Sought here is a crystal among 11 films that contain caesium with a surface energy of 0.23 J/m², within 0.01 J/m². Values come from SevenNet-l3i5 in SevenNet, one candidate at a time.

Each candidate's mean nearest-neighbour distance, known from earlier calculations, is shown in the table.

```
candidate	crystal structure	film	mean nearest-neighbour distance (Å)
CsNa2Bi(110)	Heusler	8.6 Å	3.455
CsTlI2(10-10)	P-3m1	18.0 Å	3.563
CsNaAu2(110)	P4/mmm	5.6 Å	3.083
Cs2O(11-20)	R-3m	6.4 Å	2.645
CsRbGeF6(110)	F-43m	9.5 Å	2.103
Cs3AlF6(110)	Fm-3m	13.0 Å	2.178
Cs2PtI3Cl3(11-20)	R3m	16.1 Å	2.755
CsC8(10-10)	P6/mmm	4.3 Å	1.497
Cs3K2AgSb2(11-20)	R-3m	9.3 Å	3.334
CsIBr2(10-10)	R-3m	7.4 Å	2.975
Cs2YAgF6(110)	Fm-3m	6.6 Å	2.365
```

For films that contain caesium, a larger mean nearest-neighbour distance has mostly gone with a lower surface energy in earlier results. The choice is guided by that.

1. With CsIBr2(10-10) as the starting point, the result is 0.04 J/m².
2. Below target, so the search moves to a smaller mean nearest-neighbour distance: Cs2PtI3Cl3(11-20) at 2.755 Å gives 0.03 J/m².
3. Against expectation, Cs2PtI3Cl3(11-20) lands further from the target. Clearly mean nearest-neighbour distance alone does not decide, and the search continues. Since the result falls short of the target, Cs2O(11-20) follows, with a smaller mean nearest-neighbour distance of 2.645 Å, and yields 0.23 J/m².

The search ends here, after three runs: this crystal meets the target, 0.23 J/m².